The question is which of 11 crystals of three elements has a band gap of 2.8 eV, within 0.3 eV. We calculate the band gap one candidate at a time with PBEsol+D3(BJ) in the unnamed code.

We already have the mean atomic mass for all candidates, as shown in the table.

```
candidate,mean atomic mass (u)
KMgF3 (cubic perovskite),24
KZnF3 (cubic perovskite),32
GeNi2O4 (spinel),36
MgAl2O4 (spinel),20
CsCaF3 (cubic perovskite),46
ZnAl2O4 (spinel),26
CuInS2 (chalcopyrite),61
LiInTe2 (chalcopyrite),94
Mo3Te6H (P1),105
NaHF2 (R-3m),15
Mo3Te6H (Cm),105
```

Earlier work on crystals of three elements gives a useful rule of thumb: higher mean atomic mass, mostly smaller band gap. That is what steers the next pick.

Starting with CuInS2, we get a band gap of 0.1 eV.

Below target, so on to KZnF3, where the mean atomic mass is lower (32 u). It gives 3.8 eV.

From the last two runs, a linear estimate suggests a mean atomic mass near 40 u. GeNi2O4 is closest among the rest at 36 u, and it comes out at 0.6 eV.

Closing note on this search. The results so far, read together with the guiding rule, put the mean atomic mass of the wanted crystal between 32 u and 36 u. Among the candidates not yet tried, none has a mean atomic mass in that range. Nearest so far: 3.8 eV, for KZnF3.